A search was made among 13 crystals that contain silver for an elastic constant C12 of 266 GPa, within 6 GPa, with each candidate calculated in turn using PBEsol in the unnamed plane-wave code.

The following table records the formation energy of the candidates, taken from calculations made earlier.

```
candidate   structure  formation energy (eV/atom)
Al4Co2AgRu     I4/mmm                      −0.478
TiGaAgRu        I-4m2                      −0.248
Sc2GaAg        P4/mmm                      −0.491
Ag6TeO6           R-3                      −0.373
Y4GaAgHg2        R-3m                      −0.544
TiCuAg           P3m1                       0.099
Cu3Ag3Sn2       P-6m2                       0.042
Ga2CuAgSe4        I-4                      −0.426
AgPdSn         I4/mmm                      −0.289
AgRu2W        Heusler                       0.361
AgGaS2          I-42d                      −0.531
AlCu2Ag         F-43m                      −0.080
AlAgTe2          P3m1                      −0.209
```

Among crystals that contain silver, a higher formation energy had been found mostly to go with a higher elastic constant C12 in earlier results. The search made use of this trend.

Starting with Al4Co2AgRu, the calculation gave 105 GPa. The value lay below the target, so the search moved to a higher formation energy. For TiCuAg, with 0.099 eV/atom, the calculation gave 99 GPa. Contrary to the rule of thumb, the calculation for TiCuAg led away from the target. The formation energy was therefore not a complete guide. To raise the result, a candidate with a higher formation energy was selected, namely AgRu2W (0.361 eV/atom). It gave 267 GPa. With this result the search was complete, as the crystal met the target.